### Which biaxial strain in the (0001) plane gives the target density in Sb (R-3m)

At which biaxial strain in the (0001) plane does the density of Sb (R-3m) reach 6.37 g/cm³, to within 0.01 g/cm³? Calculations with PBE in VASP answer this. Runs are possible only at 0, +1.2, +2.4 and +3.6 %.

The search begins at +2.4 %, which gives 6.22 g/cm³. 0 % is tried next because the value so far is too low and stretching a crystal usually lowers its density. The result is 6.36 g/cm³. That is within the tolerance, so the search ends here.